Among 12 crystals that contain antimony, I want one whose bulk modulus is 37 GPa, within 3 GPa. I run PET-MAD-S 1.6 in UPET, one candidate after another.

I start from the volumes per atom calculated earlier for each candidate.

| candidate | volume per atom (Å³) |
|---|---|
| In4Sb2AsP (P222_1) | 30.8 |
| Hf3W3Sb2 (R32) | 18.6 |
| BaSbH (R3m) | 30.3 |
| Ga3In2AuSb6 (P3m1) | 30.9 |
| AlB2Sb3P6 (P31m) | 20.3 |
| Al4SbAs2P (Cm) | 23.8 |
| In4BiSbP2 (Pm) | 30.7 |
| Ba2Ag2BiSb (P-6m2) | 32.5 |
| Al2Ga2Sb3As (P3m1) | 27.5 |
| TaNbSb2 (Imm2) | 21.4 |
| Al2GaSbAs2 (I-4m2) | 25.0 |
| GaIn5Sb6 (Cm) | 33.9 |

My choice follows earlier results for crystals that contain antimony, in which the bulk modulus is mostly lower where the volume per atom is larger.

Starting with TaNbSb2: 119 GPa. That is above the target. Next is Ba2Ag2BiSb, with a larger volume per atom of 32.5 Å³. Result: 38 GPa. That is the crystal sought. I needed two runs to find it.